The maximum zone-centre phonon frequency without LO shift of crystals of three elements: locating a target value

The task is to find, among 14 crystals of three elements, a crystal whose maximum zone-centre phonon frequency without LO shift is 719 cm⁻¹. A deviation of 20 cm⁻¹ is allowed. The calculations use optB86b-vdW in VASP 6.6.1, one crystal after another. Each candidate's mean nearest-neighbour distance is known from earlier calculations and is shown in the table.

| candidate | mean nearest-neighbour distance (Å) |
|---|---|
| ScInN2 (R-3m) | 2.2743 |
| Sc2InN3 (P-3m1) | 2.2598 |
| Ca3SnO (Pm-3m) | 2.5955 |
| LiIn2Pt (Heusler) | 2.8478 |
| AlAgTe2 (I-42d) | 2.6792 |
| AlAuTe2 (I-42d) | 2.6763 |
| TaNbC2 (P4/mmm) | 2.2402 |
| GaInS2 (P-6m2) | 2.4476 |
| ZnHgSe2 (R3m) | 2.5223 |
| Pb4TeSe3 (Pm-3m) | 3.1259 |
| ZrHfO4 (P-4m2) | 2.0736 |
| Al2PN (P3m1) | 2.0319 |
| ZrHfSe4 (P-4m2) | 2.6735 |
| SrCaO4 (I422) | 1.8563 |

Earlier results for crystals of three elements show that those with a larger mean nearest-neighbour distance mostly have a lower maximum zone-centre phonon frequency without LO shift. We use this to choose the next candidate.

The first candidate is Pb4TeSe3. Its maximum zone-centre phonon frequency without LO shift comes out as 106 cm⁻¹. The value is below the target. The next candidate should have a smaller mean nearest-neighbour distance. We take TaNbC2, whose mean nearest-neighbour distance is 2.2402 Å. The result is 604 cm⁻¹. Fit a straight line to the last two results. The target then lies at a mean nearest-neighbour distance of roughly 2.0357 Å. So we take Al2PN, whose mean nearest-neighbour distance is 2.0319 Å. It gives 638 cm⁻¹. We are too low. A crystal with a smaller mean nearest-neighbour distance should help. SrCaO4 has 1.8563 Å and gives 844 cm⁻¹. Summary of the search. Lower bound on the mean nearest-neighbour distance: 1.8563 Å. Upper bound: 2.0319 Å. Both bounds follow from the results so far and the search rule. Untried candidates in this range: none. Closest result: Al2PN, with 638 cm⁻¹.